The question here is simple: which volume per atom gives KCl (zinc blende) a band gap of 4.60 eV, to within 0.01 eV? We answer it step by step with PBE calculations in the unnamed plane-wave code. Each calculation has to use one of the settings listed here: 41.383, 41.479, 42.802, 43.143, 44.126, 45.45 and 46.774 Å³.

At 42.802 Å³, the first run comes out at 4.79 eV. The value is too high, but with only one run we do not yet know which direction to take. A second run at 44.126 Å³ gives 4.73 eV. Using a linear estimate based on the last two runs, the target should lie at about 46.995 Å³. We try 46.774 Å³, the nearest available setting, which gives 4.61 eV. This is near enough to 4.60 eV, so we stop after three runs.